You want to know what biaxial strain in the (100) plane brings the band gap of W2Mo2Se7S (Cm) to 0.85 eV, give or take 0.01 eV. I find out with r2SCAN+rVV10 in the unnamed plane-wave code. The geometries are those relaxed with PBE+D3(BJ), a separate step with another method. The available runs cover -1.5, -0.75, 0, +0.75 and +1.5 %, with nothing in between.

Starting at 0 %, I get a value of 0.87 eV. The value is too high. With only one run I cannot tell the direction, so I try -0.75 % next and get 0.89 eV. A straight line through the last two results points to about +0.75 %. I run +0.75 %, the closest setting available, and it gives 0.85 eV. It falls within the tolerance, which ends the search after three runs.